**Which share of Hf replaced by Ti gives the wanted mean nearest-neighbour distance for HfN (rock salt)**

I look for the share of Hf replaced by Ti that gives HfN (rock salt) a mean nearest-neighbour distance of 2.25 Å, within 0.01 Å. Method: PBEsol, run in VASP. I can only run the calculation at 0, 25, 50, 75 and 100 %.

The first run, at 100 %, gives 2.10 Å. Since the first run sat at an extreme setting and gave too low a value, only one direction is left to search. The next run used 50 %. It gave 2.18 Å.

The last two points, joined by a straight line, put the target near 6 %. Closest available: 0 %. It gives 2.25 Å. This result is within the tolerance, so no further runs are needed.